Our target is a minimum direct gap of 1.239 eV, with a tolerance of 0.080 eV, somewhere among 12 crystals that contain sulfur. We calculate the candidates one by one with PBEsol+SOC in GPAW. The geometries used here come from an earlier relaxation with r2SCAN. The table below lists the mean atomic mass of each candidate, which is already known.

| candidate | structure | mean atomic mass (u) |
|---|---|---|
| RbAuH2S2 | Pm | 58.10 |
| PtS | P4_2/mmc | 113.57 |
| ScInS2 | R-3m | 55.97 |
| TiSn3S8 | R-3m | 55.04 |
| AlAuS2 | I-42d | 72.02 |
| NaScS2 | R-3m | 33.02 |
| NbCu3S4 | I-42m | 51.47 |
| NaAlS2 | I-42d | 28.52 |
| AlAgS2 | I-42d | 49.74 |
| NaAuH2S2 | Pm | 47.68 |
| LiAuH2S2 | Pm | 45.01 |
| KScS2 | R-3m | 37.04 |

In earlier results for crystals that contain sulfur, the minimum direct gap has mostly been smaller where the mean atomic mass is higher, so the mean atomic mass serves as a guide for picking candidates.

For the first candidate, AlAuS2, the calculation gives 0.618 eV.

Too low, so we choose a lower mean atomic mass. The next candidate is RbAuH2S2 (58.10 u), which gives 1.194 eV.

Its result is within the tolerance, so the search stops here with this crystal as the answer.